# Which of the crystals of two elements reaches the wanted minimum direct gap?

Among 10 crystals of two elements, we look for a minimum direct gap of 2.956 eV, within 0.090 eV. One candidate at a time, LDA calculations in VASP give the minimum direct gap. All structures come from a prior relaxation with r2SCAN+D3(BJ).

The following table gives the mean atomic mass, known in advance, for each candidate.

```
candidate  structure  mean atomic mass (u)
Bi2S3           Pnnm                   103
PS2             C2/m                    32
CS2             Pnma                    25
TeCl            C2/m                    82
Te2C            Pnma                    89
GeBr4         P2_1/c                    78
C5F4          P2_1/c                    15
PCl5          P4/nmm                    35
HgCl2         Cmc2_1                    90
PbI2       CdI2 type                   154
```

Among crystals of two elements, a higher mean atomic mass mostly goes with a smaller minimum direct gap, according to earlier results. This guides which candidate we try.

First comes HgCl2, with a result of 2.688 eV. Since the value is too low, we try GeBr4, which has a lower mean atomic mass (78 u). It gives 2.790 eV. This is too low, so we move to a crystal with a lower mean atomic mass: PCl5, with 35 u. It gives 1.027 eV. The result for PCl5 moves away from the target, against the rule of thumb, so the mean atomic mass does not decide everything. We need a higher result, so we take C5F4, with a lower mean atomic mass of 15 u. The calculation gives 2.956 eV. That makes this crystal the one we want, and we stop here.